Calculations with PBE in VASP, performed for one candidate at a time, were used to find which of 14 crystals that contain manganese has a density of 8.62 g/cm³, within 0.20 g/cm³.

Known values of the mean atomic mass for all candidates are given in the following table.

```
candidate               mean atomic mass (u)
Mn3Sn (I4/mmm)                          70.9
MnCoNiCu (P4mm)                         59.0
MnFeCo2Ni2Pt2 (P4/mmm)                  92.0
La2MnCoO6 (R-3)                         48.8
ScMn2SbO6 (Fm-3m)                       37.3
MnFeB8 (C2/m)                           19.7
ZrMn2SnO6 (R3)                          41.6
MnCoPI (P3m1)                           67.9
Mn2ZnAl4Ni (Pmmm)                       42.7
Mn2Co3Ni3 (P-4m2)                       57.8
Mn4ZnCdS8 (F-43m)                       46.7
MnAl2Co (P4/mmm)                        42.0
Li2MnFeO4 (I-4m2)                       23.6
MnNiO2 (P2/m)                           36.4
```

Earlier results for crystals that contain manganese show that those with a higher mean atomic mass mostly have a higher density, and this trend guided the choice of candidates.

Starting with MnNiO2, we obtain a density of 6.03 g/cm³.

With the value below the target, we turned to MnCoNiCu, whose mean atomic mass is higher at 59.0 u, giving 8.58 g/cm³.

Accordingly, this is the crystal being sought, found after two runs.